Which of 15 crystals that contain silicon has a mean nearest-neighbour distance of 2.38 Å, within 0.02 Å? Mean nearest-neighbour distance is calculated one candidate at a time with PBEsol in the unnamed code.

The candidates, with mean atomic mass as already known:

```
candidate,mean atomic mass (u)
La2CdSiO6 (R-3),51.43
ZrHfSi2 (P2_1/m),81.47
Cu4SiGeTe6 (Cm),93.37
Ca6SiGeO2 (P4/mmm),37.32
TaSi2 (P6_222),79.04
Si4GeSn5 (R3m),77.85
Cd2Cu4Si2TeSe7 (Cm),75.97
HfSiS4 (I4_1/amd),55.80
PdPtSi (Pm),109.86
Ag2SiSe3 (Cmc2_1),80.12
SiC3O8 (C2),16.01
TaSiB2 (R-3m),57.66
Co2SiGe (P2_1),54.65
Si5Ge3C2 (Cm),38.23
Mo5SiB2 (I4/mcm),66.18
```

Earlier results for crystals that contain silicon show that those with a higher mean atomic mass mostly have a larger mean nearest-neighbour distance. This guides the choice.

First candidate: La2CdSiO6, mean nearest-neighbour distance 1.96 Å.

The result is too low, so ZrHfSi2 follows, its mean atomic mass higher at 81.47 u. Result 2.58 Å.

Linear estimate from the last two results: mean atomic mass about 71.78 u. Closest remaining is Cd2Cu4Si2TeSe7, at 75.97 u, giving 2.38 Å.

That meets the target. The search ends with this crystal after three runs.